# Tuning the lattice parameter c of NaBiS2 (I4_1/amd) by share of S replaced by O

Calculations with MACE-MPA-0 in MACE are used to find the share of S replaced by O that brings the lattice parameter c of NaBiS2 (I4_1/amd) to 11.75 Å, within 0.06 Å. Calculations can be done at 0, 25, 50 and 100 % and at no other setting.

Starting at 25 %, the result is 11.46 Å. Too low as it stands, the result leaves the direction open, so a second run is made at 100 %, giving 10.54 Å.

By a linear estimate from the last two runs, the target lies at about 1 %. The next run is at 0 %, the nearest available setting, and gives 11.75 Å. With this value the target of 11.75 Å is met, and no further run is needed.